# Finding the biaxial strain in the (001) plane that gives AlGa3In2As6 (Cm) a chosen minimum direct gap

This section looks for the biaxial strain in the (001) plane at which AlGa3In2As6 (Cm) has a minimum direct gap of 0.36 eV. A deviation of 0.01 eV is allowed. The calculations use PBE in SIESTA. Before these calculations, all structures were relaxed with r2SCAN. Results can be computed for -2.4, -1.2, 0 and +1.2 %, but not for any other setting.

A first run is made at 0 %. It gives 0.31 eV.

This value is too low. One run does not show which way to go. So a second run is made at -1.2 %. It gives 0.36 eV.

This is within the tolerance. The search is complete.